At which pressure does the lattice parameter c of Al5Cu4Ag3 (Cmm2) come to 8.3501 Å, within 0.0200 Å? This is determined with PBEsol in VASP 6.6.1. The accessible settings are limited to 0, 5, 10 and 20 GPa.

A first run at 0 GPa gives 8.7618 Å. The result is too high. It is known that pressure usually shortens the lattice parameters, which points to 10 GPa. The run at 10 GPa gives 8.5227 Å. A straight line through the last two runs reaches the target at about 17.2 GPa. The nearest available setting, 20 GPa, gives 8.3504 Å. This lies within tolerance, so the search stops after three runs.